### Selecting from crystals that contain boron by mean nearest-neighbour distance

Which of 12 crystals that contain boron has a mean nearest-neighbour distance of 1.7996 Å, within 0.0300 Å? The mean nearest-neighbour distance is calculated with PET-MAD-S 1.6 in UPET 0.3.1, one candidate at a time.

Listed below: the known mean atomic mass of all candidates.

| candidate | structure | mean atomic mass (u) |
|---|---|---|
| LaYB4C4 | P4/m | 31.9 |
| ScHfB2 | Pmc2_1 | 61.3 |
| ScB3N4 | Cm | 16.7 |
| B2PN | P3m1 | 16.7 |
| Ta3AlB2 | P-3m1 | 98.6 |
| Ta2VB6 | R-3m | 53.1 |
| NbVBC | P3m1 | 41.7 |
| AlB4Sb5 | R3m | 67.9 |
| AlGa4BN6 | P3m1 | 33.4 |
| Ga5BAs2N4 | P3m1 | 47.1 |
| Al3B5As4N4 | Cm | 30.7 |
| In2BAs3 | I-4m2 | 77.5 |

For crystals that contain boron, a higher mean atomic mass has mostly gone with a larger mean nearest-neighbour distance in earlier results. The choice is guided by that. Starting with AlB4Sb5 gives 2.3059 Å. Above target, so the search moves to a lower mean atomic mass: B2PN at 16.7 u gives 1.6961 Å. Drawing a straight line through the last two points suggests a mean atomic mass of roughly 25.4 u, so Al3B5As4N4 (30.7 u) is next. It gives 1.7724 Å. With a result matching 1.7996 Å, this crystal is the one looked for. It took three runs.